### Finding the strain along [001] under uniaxial stress at which BaLiGaP2 (I-4m2) reaches a given minimum direct gap

Consider BaLiGaP2 (I-4m2). Calculations with HSE06@PBE in GPAW are used to find the strain along [001] under uniaxial stress at which its minimum direct gap equals 1.26 eV, to within 0.02 eV. The crystal structures used here had been relaxed beforehand with another method, PBEsol. Runs are available only at -2, -1, 0, +1 and +2 %, and no intermediate settings may be used.

We begin at 0 % and obtain 1.16 eV.

This is too low, and a single run does not tell us which way to go, so we make a second run at −2 %. It gives 0.95 eV.

A straight line through the last two runs reaches the target at about +1.0 %. The nearest available setting is +1 %, and it gives 1.26 eV.

Since this is close enough to the target of 1.26 eV, no further runs are needed.

The following table brings the runs together in the order in which they were made, so the steps of the exercise can be followed at a glance.

| strain (%) | minimum direct gap (eV) |
|---|---|
| 0 | 1.16 |
| −2 | 0.95 |
| 1 | 1.26 |